This search goes through 10 single layers to find one with an electron affinity of 2.008 eV, within 0.090 eV. The electron affinity is calculated for one candidate at a time, using WC in Quantum ESPRESSO 7.5. These calculations start from structures that had already been relaxed with PBEsol. The table below lists the band gap for each candidate, as found in earlier calculations.

```
candidate  band gap (eV)
MnBiSbSe4           0.32
PbBi2Te4            0.99
SnS                 1.26
HfSnO3              3.49
CdGeCl6             2.65
GaCl3               3.94
CdGeBr6             1.54
CdGeI6              0.37
Pt3Te2Se4           1.10
Hf2SnS6             1.04
```

In earlier results for single layers, the crystals with a smaller electron affinity were mostly the ones with a larger band gap, so we use the band gap to guide the search. Our first calculation is for Pt3Te2Se4. The result is 4.221 eV. To bring the value down, we choose a crystal with a larger band gap, namely HfSnO3 (3.49 eV). The result is 2.005 eV. So this crystal matches within the tolerance, and the search stops here.